For In2BrN (R3m), the question is which pressure gives a lattice parameter a of 3.555 Å, with a tolerance of 0.005 Å. The runs use PBEsol in VASP. Calculations are available only at 0, 1, 2 and 4 GPa.

Starting at 0 GPa, the result is 3.596 Å. So far the value is too high. It is known that pressure usually shortens the lattice parameters, and this points to 1 GPa as the next setting. The calculation there gives 3.575 Å. The last two runs, joined by a straight line, point to about 2.0 GPa. The nearest setting on offer is 2 GPa. It gives 3.552 Å. This meets the target of 3.555 Å within the tolerance, which ends the search.

For reference, the runs are summarized below in the order in which they were performed.

| pressure (GPa) | a (Å) |
|---|---|
| 0 | 3.596 |
| 1 | 3.575 |
| 2 | 3.552 |